The question here is at which biaxial strain in the (001) plane the volume per atom of WMo (Cmm2) reaches 16.064 Å³, within 0.030 Å³. Calculations with PBEsol in VASP 6.6.1 are used to answer it. Calculations are available only at the following settings: 0, +1, +2 and +3 %.

The search opens with a run at 0 %, which gives 15.545 Å³. The value so far is too low. Since stretching a crystal usually gives it more volume, the next setting to try is +1 %, which gives 15.712 Å³. Drawing a straight line through the two most recent results, the target lies at roughly +3.1 %. At the nearest setting, +3 %, the result is 16.050 Å³. That is close enough to the target of 16.064 Å³, and the search stops.

For reference, all of the runs discussed so far are collected in the following table in the order in which they were made.

| strain (%) | volume per atom (Å³) |
|---|---|
| 0 | 15.545 |
| 1 | 15.712 |
| 3 | 16.050 |